At which share of Cl replaced by I does the band gap of Rb2CdCl4 (I4/mmm) reach 2.33 eV, within 0.02 eV? Calculations with PBEsol in VASP 6.6.1 answer this. The choice is limited to 0, 25, 50, 75 and 100 %, since runs are possible only there.

At 100 %, the first run gives 1.62 eV.

Too low at the end of the range: the first run leaves only one side to search. Running 50 % next gives 2.33 eV.

That is close enough to 2.33 eV. The search needed two runs in all.